We look for a crystal among 12 crystals that contain zirconium whose formation energy is -2.559 eV/atom, within 0.100 eV/atom. The formation energy is calculated with PBE, using GPAW 26.7.0, for one candidate after the other.

The following table shows the known mean atomic mass of each candidate.

| candidate | structure | mean atomic mass (u) |
|---|---|---|
| Ba3SrZr4O12 | Pm | 52.8 |
| ZrTiS4 | P-4m2 | 44.6 |
| ZrHfSi4 | Amm2 | 63.7 |
| ZrSi2 | Fddd | 49.1 |
| Zr2Ag | Cmcm | 96.8 |
| ZrHf3N4 | Imm2 | 85.3 |
| ZrTi2VC2N2 | P2/m | 36.2 |
| Zr3HfSe8 | Amm2 | 90.3 |
| ZrCoO3 | R3c | 39.6 |
| Zr2SiGeO8 | Cmmm | 34.3 |
| BaZrAl4Si2Ge2 | P2/m | 53.8 |
| ZrTiSiGe | P2_1 | 60.0 |

We can narrow the search with a trend seen in earlier results for crystals that contain zirconium: those with a higher mean atomic mass mostly also have a higher formation energy.

The search starts with ZrTiSiGe, which gives -0.761 eV/atom.

Too high. The next choice is Zr2SiGeO8, with a lower mean atomic mass of 34.3 u, and it yields -2.615 eV/atom.

That is close enough to -2.559 eV/atom, and the search among the crystals is complete.